The target is a mean nearest-neighbour distance of 1.8548 Å, within 0.0300 Å, among 14 crystals of space group P3m1. Each candidate is calculated separately with r2SCAN+rVV10 in VASP 6.6.1. Each candidate comes with a known mean atomic mass, listed below.

| candidate | mean atomic mass (u) |
|---|---|
| WMo3Te7Se | 120.3 |
| Ga2In2SbAs3 | 89.5 |
| TaPt2Te3Se3 | 132.3 |
| GeSnSeS3 | 61.1 |
| Si4Ge5Pb2C | 75.2 |
| InFeAsN | 64.9 |
| W2MoO6 | 62.2 |
| NbMo2Te4Se2 | 105.9 |
| HgSiAsN | 79.4 |
| InB2SbN2 | 47.7 |
| ZrSi2C3 | 30.6 |
| GaB5AsN5 | 22.4 |
| Ga3InS4 | 56.5 |
| CdHgSeS | 106.0 |

Among crystals of space group P3m1, a higher mean atomic mass mostly goes with a larger mean nearest-neighbour distance, according to earlier results. The search uses this.

The search starts with Ga2In2SbAs3: 2.5623 Å.

This is more than the target, which points toward a lower mean atomic mass. GaB5AsN5, with 22.4 u, gives 1.6794 Å.

A straight line through the last two results puts the target at a mean atomic mass of about 35.7 u. Of the crystals left, ZrSi2C3 comes nearest (30.6 u), and it gives 1.8707 Å.

This is the crystal that was looked for, and the search ends.